Hunting through crystals of space group P6_3/mmc that contain aluminium for a target maximum zone-centre phonon frequency without LO shift

Using PBEsol in GPAW 26.7.0, I searched 10 crystals of space group P6_3/mmc that contain aluminium for a maximum zone-centre phonon frequency without LO shift of 332.62 cm⁻¹, within 20.00 cm⁻¹, one calculation at a time. Here is the volume per atom of each candidate, as found in earlier calculations.

<table>
<tr><th>candidate</th><th>volume per atom (Å³)</th></tr>
<tr><td>TiAlMo2C2</td><td>11.9</td></tr>
<tr><td>AlW3C2</td><td>12.3</td></tr>
<tr><td>ScAl3C3</td><td>11.5</td></tr>
<tr><td>Ta2Al3Rh</td><td>15.1</td></tr>
<tr><td>Al3Sn</td><td>19.0</td></tr>
<tr><td>Ti2AlB</td><td>14.8</td></tr>
<tr><td>Ta2Al3Ni</td><td>14.5</td></tr>
<tr><td>Ta2Al3Ir</td><td>15.2</td></tr>
<tr><td>AlCuO2</td><td>10.0</td></tr>
<tr><td>Ta2Al3Pt</td><td>15.3</td></tr>
</table>

To pick the next candidate, I leaned on a pattern seen in earlier results for crystals of space group P6_3/mmc that contain aluminium: where the volume per atom is larger, the maximum zone-centre phonon frequency without LO shift is mostly lower. The search opens with Ta2Al3Ir, whose maximum zone-centre phonon frequency without LO shift turns out to be 546.98 cm⁻¹. That is too high, so next comes a crystal with a larger volume per atom: Al3Sn, with 19.0 Å³. It gives 239.25 cm⁻¹. Since the value is too low, I chose Ta2Al3Pt, with a volume per atom of 15.3 Å³, which is smaller. The result is 544.42 cm⁻¹. So the trail goes cold. The rule behind my search, read together with the values already in hand, points to a volume per atom somewhere from 15.3 Å³ to 19.0 Å³. None of the untried crystals has one there. Of everything I computed, Al3Sn came nearest, with 239.25 cm⁻¹.